Aim: to find the share of Se replaced by Te at which the lattice parameter a of Zn2Cd3Se2S3 (Cm) reaches 4.177 Å, within 0.004 Å. Method: Stillinger-Weber calculations in LAMMPS. The protocol allows calculations at 0, 25, 50, 75 and 100 % and at no intermediate or further settings.

Run 1, at 0 %, gives 4.085 Å. Since the result at the extreme setting was already too low, the search continues on the one remaining side with 50 %, which gives 4.142 Å. Estimate (straight line through the last two runs): about 81 %. Next run at 75 %, nearest available. Result: 4.165 Å. The change was in the right sense but too small. A run further along, at 100 %, yields 4.175 Å. The result agrees with the target of 4.177 Å to within the tolerance, so the search is complete after four runs.

The runs described above are listed below in the order in which they were carried out.

```
share replaced (%)  a (Å)
0                   4.085
50                  4.142
75                  4.165
100                 4.175
```